Goal: find the pressure at which TaNi2 (I4/mmm) has a lattice parameter c of 7.741 Å (±0.004 Å). All runs used PBEsol in VASP 6.6.1. Runs are only available at 0, 3, 6 and 9 GPa.

A first run at 0 GPa gives 7.797 Å. Since pressure usually shortens the lattice parameters and the value so far is too high, 6 GPa is the next setting to try. It gives 7.741 Å. That is close enough, so the search stops after two runs.